The aim is to establish the biaxial strain in the (0001) plane for which the phonon-limited electron mobility at 300 K normal to the strained plane of ScGaN2 (P3m1) lies within 9.00 cm²/(V s) of 450.88 cm²/(V s). To this end, runs at several settings were made with PBEsol in Quantum ESPRESSO 7.5. Mobilities combine HSE06 bands (VASP) with GGA electron–phonon couplings (Quantum ESPRESSO). It should be understood that results can be obtained solely at -2, -1, 0, +1 and +2 %.

At 0 %, the starting point, the result is 357.21 cm²/(V s).

Being too low, this value calls for a second run, since the direction of change cannot be inferred from one result. At +1 % the value is 311.41 cm²/(V s).

A linear estimate from the last two results places the target near -2.0 %. The run is therefore made at -2 %, the closest setting available, and yields 456.06 cm²/(V s).

The result is thus close enough to the target, and the search is complete after three runs.